Selection from crystals that contain lead by formation energy

Candidates: 14 crystals that contain lead. Target: a formation energy of -2.511 eV/atom, within 0.100 eV/atom. Method MACE-MPA-0, code MACE, one candidate per run.

The table lists the mean nearest-neighbour distance of every candidate, taken from earlier calculations.

```
candidate	structure	mean nearest-neighbour distance (Å)
BaNb2PbO6	P4mm	2.2264
SiPbO4	I-4	1.7212
SiPb2O4	I4/mmm	2.0427
TaPb2BiO6	Pmna	2.1784
Zn3Ni3Pb2	Pmm2	2.5744
Ca4SnPbO8	P2/m	2.2208
CoAuPb4	I422	2.9791
SrSn2PbO6	I-42m	2.1922
PbSnS2	Imma	2.9538
Ba2Ti3PbO9	P3m1	2.0426
ZnPb2S3	P-3m1	2.8299
Pt6PbSb	P4/mmm	2.8771
HfRu2Pb3O9	Cmmm	2.1580
GePbO4	Cmmm	1.9705
```

Earlier results for crystals that contain lead show that those with a larger mean nearest-neighbour distance mostly have a higher formation energy. This guides the choice.

First calculated: Ba2Ti3PbO9, at -2.977 eV/atom. Too low. The next choice is BaNb2PbO6, whose mean nearest-neighbour distance is larger at 2.2264 Å. It yields -2.484 eV/atom. This is the crystal sought, and the search ends.